## Determination of the pressure at which Au2Bi (cubic Laves) attains a prescribed transverse speed of sound

The task is to find the pressure at which the transverse speed of sound of Au2Bi (cubic Laves) reaches 1.343 km/s, within 0.010 km/s. This is answered by calculations with PET-OMAD-S in UPET 0.3.1. A run may be performed at each of the settings 0, 2, 4 and 6 GPa, but at no other setting.

The first run, at 0 GPa, gives 1.254 km/s. The first run, at the extreme setting, gave a value that was too low, which leaves only one direction open. The run at 2 GPa comes next and yields 1.316 km/s.

The result moved toward the target without reaching it, so 6 GPa, further on, is tried next. The result is 1.409 km/s. The straight line through the two most recent results meets the target at roughly 3.2 GPa. At 4 GPa, the nearest setting available, the result is 1.364 km/s. The target of 1.343 km/s lies between the results for 2 GPa and 4 GPa, which are neighbouring settings, but neither result is within the tolerance. The closer of the two is 4 GPa, with 1.364 km/s. A straight line between the two results reaches the target at about 3.1 GPa.